### Crystals of space group R3m: selection of a crystal with a given minimum direct gap

The aim is to identify which of 8 crystals of space group R3m has a minimum direct gap of 2.179 eV, within 0.090 eV. The minimum direct gap is calculated for one candidate at a time with WC in PySCF. These calculations start from structures relaxed with a different method, PBEsol. For guidance, the mean atomic mass of every candidate, known in advance, is tabulated below.

```json
[
  {"candidate": "Tl3SbS3", "mean atomic mass (u)": 118.7},
  {"candidate": "SrHfO3", "mean atomic mass (u)": 62.8},
  {"candidate": "Tl3SbO3", "mean atomic mass (u)": 111.8},
  {"candidate": "Tl3AsS3", "mean atomic mass (u)": 112.0},
  {"candidate": "SiC3", "mean atomic mass (u)": 16.0},
  {"candidate": "AlInP2", "mean atomic mass (u)": 50.9},
  {"candidate": "Al2SbP", "mean atomic mass (u)": 51.7},
  {"candidate": "Al2AsP", "mean atomic mass (u)": 40.0}
]
```

In earlier results for crystals of space group R3m, the mean atomic mass and the minimum direct gap mostly move in opposite directions: a higher mean atomic mass goes with a smaller minimum direct gap. This trend is used in selecting the next candidate.

The search begins with Al2SbP, giving 0.319 eV. To bring the value up, the next pick had a lower mean atomic mass. It was SiC3, whose mean atomic mass was 16.0 u, and the result was 3.003 eV. To bring the value down, the search moved to a higher mean atomic mass: Al2AsP, with 40.0 u, gave 2.132 eV. This is within the tolerance of the target, so this crystal is the one sought, and the search was ended after three runs.